Selection of crystals that contain tantalum by volume per atom

Which of 11 crystals that contain tantalum has a volume per atom of 16.83 Å³, within 0.30 Å³? The volume per atom is calculated for one candidate at a time with PBE in VASP.

The table below gives the known mean atomic mass of every candidate.

\begin{tabular}{lr}
\hline
candidate & mean atomic mass (u) \\
\hline
Ta4SiC3 (Pm-3m) & 98.5 \\
TaNb (CsCl type) & 136.9 \\
TaV2RuCN3 (P3m1) & 54.7 \\
Ta2Mo3CN4 (P3m1) & 71.8 \\
Ba2TaRuO6 (Fm-3m) & 65.3 \\
ZrTa3Si2Ge2 (Fmmm) & 104.4 \\
Hf3TaW2N6 (P-6) & 97.3 \\
TaNbSb2 (C2) & 129.3 \\
TiTaNbC3 (Imm2) & 59.6 \\
HfTaC2 (Cm) & 95.9 \\
Ti2TaNbN4 (P2/m) & 53.2 \\
\hline
\end{tabular}

The choice is guided by earlier results for crystals that contain tantalum. In these, a higher mean atomic mass mostly comes with a larger volume per atom. First candidate: Ta4SiC3, with a volume per atom of 12.68 Å³. Too low. TaNbSb2 is chosen next for its higher mean atomic mass of 129.3 u. The result is 21.41 Å³. By a straight line through the last two results, the target lies at a mean atomic mass of about 113.1 u. Among those not yet calculated, ZrTa3Si2Ge2 is closest, with 104.4 u. Its result is 16.98 Å³. This crystal is the match. The search took three runs.